The task is to find, among 8 crystals of space group Fd-3m, one whose linear thermal expansion coefficient at 300 K is 8.4 ×10⁻⁶/K to within 0.8 ×10⁻⁶/K. Each candidate is calculated separately with PBEsol in VASP.

From earlier calculations we know the Debye temperature of each candidate. These values are collected below.

```
candidate  elastic Debye temperature (K)
LiZn                              363.90
HfS2                              267.00
LiAl                              583.65
TaW                               285.85
VW                                320.34
LiGa                              365.63
ZrS2                              317.60
Nb                                309.76
```

Among crystals of space group Fd-3m, a higher Debye temperature mostly goes with a larger linear thermal expansion coefficient at 300 K, according to earlier results. We use this to choose the next candidate. Our first choice is TaW, and its linear thermal expansion coefficient at 300 K is 5.3 ×10⁻⁶/K. The result is below the target. We therefore turn to a crystal with a higher Debye temperature, namely ZrS2 (317.60 K), and obtain 10.4 ×10⁻⁶/K. The linear estimate from the last two results is a Debye temperature of about 305.15 K. Of the crystals left, Nb, at 309.76 K, is nearest, and it gives 5.9 ×10⁻⁶/K. The search therefore ends without a match. Taken together, the results so far and the rule that guided the search place the Debye temperature of the wanted crystal between 309.76 K and 317.60 K, yet none of the untried candidates falls in that range. The nearest value came from ZrS2, at 10.4 ×10⁻⁶/K. This conclusion rests on three runs.